# Locating a crystal with a specified maximum zone-centre phonon frequency without LO shift among crystals with the wurtzite structure

The aim is to find, among 15 crystals with the wurtzite structure, one with a maximum zone-centre phonon frequency without LO shift of 380 cm⁻¹ within 20 cm⁻¹. Candidates are calculated one by one using MACE-MPA-0+D3(BJ) in MACE 0.3.16.

The candidates and their bulk modulus, as found in earlier calculations, are as follows.

```
candidate  bulk modulus (GPa)
CdTe                       38
ZnTe                       52
BN                        432
AgCl                       36
GaAs                       76
ZnS                        78
GaSb                       56
GaN                       162
CdSe                       44
ZnO                       141
CdS                        56
InSb                       44
ZnSe                       67
AgI                        30
AlSb                       59
```

Among crystals with the wurtzite structure, a higher bulk modulus has mostly gone with a higher maximum zone-centre phonon frequency without LO shift in earlier results. The search uses this to decide which candidate to try. The search starts with CdTe. Its maximum zone-centre phonon frequency without LO shift comes out at 142 cm⁻¹. As the value falls short of the target, a crystal with a higher bulk modulus is chosen next. This is GaN, at 162 GPa, and the result is 671 cm⁻¹. The last two results, joined by a straight line, indicate a bulk modulus of around 94 GPa. The closest candidate still available is ZnS (78 GPa). Its result is 332 cm⁻¹. The last result is short of the target, so the search moves to ZnO, which has a higher bulk modulus (141 GPa). It returns 521 cm⁻¹. After four runs, the workflow stops without finding a suitable crystal. The rule that guided the search, taken together with the values obtained, places the required bulk modulus between 78 GPa and 141 GPa. No untried candidate lies within that interval. The nearest value came from ZnS, with 332 cm⁻¹.